Which of 13 crystals of space group R3m that contain sulfur has an effective hole mass of 0.256 mₑ, within 0.010 mₑ? We calculate the effective hole mass one candidate at a time with r2SCAN in the unnamed code.

From earlier calculations, the minimum direct gap is already known for every candidate:

| candidate | minimum direct gap (eV) |
|---|---|
| CuCSN | 2.808 |
| Be3HgTe2S2 | 1.178 |
| Cd2SeS | 1.176 |
| Zn2Cd3Te3S2 | 0.371 |
| Zn5Te2Se2S | 0.930 |
| Zn3HgSeS3 | 1.464 |
| ZnAlPS | 2.605 |
| Zn5Cd2S7 | 1.964 |
| ZnAlAsS | 1.818 |
| ZnBeS2 | 3.864 |
| Zn2SeS | 2.059 |
| MgBe3Te2S2 | 2.274 |
| NbCu3Se3S | 2.027 |

To pick the next candidate, it helps that in earlier results for crystals of space group R3m that contain sulfur, those with a larger minimum direct gap mostly had a larger effective hole mass.

To start, we calculate ZnBeS2 and get 0.492 mₑ.

The result is too high, so the next minimum direct gap should be smaller. MgBe3Te2S2 has 2.274 eV. It gives 0.388 mₑ.

The value lies above the target, and Be3HgTe2S2, whose minimum direct gap of 1.178 eV is smaller, is tried next. The result is 0.345 mₑ.

Being too high, this points towards a smaller minimum direct gap. The candidate Zn2Cd3Te3S2, with a minimum direct gap of 0.371 eV, gives 0.262 mₑ.

This crystal meets the requirement, which finishes the search after four runs.